The task is to find the biaxial strain in the (0001) plane that brings the minimum direct gap of BN (P6_3/mmc) to 3.293 eV, within 0.010 eV. Each run is a calculation with LDA in PySCF 2.15.1. Each structure had first been relaxed with a different method, rev-vdW-DF2. Calculations are available only at the following settings: -0.75, 0, +0.75 and +1.5 %.

A first calculation at 0 % yields 3.378 eV.
This is too high. One run does not show which way to go. A second run is therefore made at -0.75 %. It gives 3.435 eV.
The last step went the wrong way. The next run is at +1.5 %, on the other side. It gives 3.266 eV.
Between 0 % and +1.5 % the value must pass the target. The setting +0.75 % lies in that interval. It gives 3.322 eV.
No available setting meets the target. The results for +0.75 % and +1.5 % enclose 3.293 eV, yet both fall outside the tolerance. Of these, +1.5 % comes nearest, with 3.266 eV. Linear interpolation places the target at about +1.14 %.